## A target Young's modulus among crystals of three elements

Among 11 crystals of three elements, we look for one with a Young's modulus of 110 GPa within 10 GPa. PBEsol calculations in VASP handle one candidate after the other.

From earlier calculations, the mean nearest-neighbour distance of every candidate is known:

```
candidate     structure  mean nearest-neighbour distance (Å)
Cd5Te4Se            R3m                                 2.76
In2Se2S              Cm                                 2.54
CoCuO2             R-3m                                 1.85
AlInF6              R-3                                 1.85
Co2NiIr          P4/mmm                                 2.48
Fe2TeSe           P-6m2                                 2.45
RbK3H4            Pm-3m                                 2.85
Hg2SeS             P3m1                                 2.58
K2AuP              Cmcm                                 2.83
TiTaRh6           Fm-3m                                 2.70
SrMgGe     half-Heusler                                 3.02
```

Among crystals of three elements, a larger mean nearest-neighbour distance mostly goes with a lower Young's modulus, according to earlier results. The search uses this to pick candidates.

The search begins with Cd5Te4Se, which gives 38 GPa. Since the value is too low, we move to a smaller mean nearest-neighbour distance and calculate In2Se2S (2.54 Å), which yields 32 GPa. With In2Se2S, the value moves away from the target, which shows that the mean nearest-neighbour distance is not the only factor at work. To raise the value, the next candidate is Fe2TeSe, with a smaller mean nearest-neighbour distance of 2.45 Å. It gives 107 GPa. This crystal reaches the target of 110 GPa within the tolerance, and the search stops.